This section determines the biaxial strain in the (001) plane for which TaWMo2 (P2/m) has a strain normal to the plane of 2.13 %, with a tolerance of 0.20 %. The calculations were done with SIESTA at the revPBE level. Calculations are available only at the following settings: -2, -1, +1 and +2 %.

The first run, at +1 %, gives -0.90 %.

The last value is too low. Because a crystal that is stretched in a plane usually gets thinner across it, the search moves to -2 %. The result there is 2.01 %.

The result is within the tolerance, so no further runs are needed. Total: two runs.